Using PBEsol in the unnamed plane-wave code, the band gap of Zn2TeSe (P2) is calculated at several values of the share of Te replaced by S until it comes to 0.470 eV, within 0.020 eV. Possible runs are restricted to the settings 0, 33.3, 66.7 and 100 %.

Starting at 33.3 %, the value comes out as 0.431 eV. That is lower than wanted, but from one run the direction is unclear. A run at 66.7 % gives 0.483 eV. This is within the tolerance, so the search stops here. If the runs are interpolated, the value 0.470 eV is reached at roughly 58.3 %.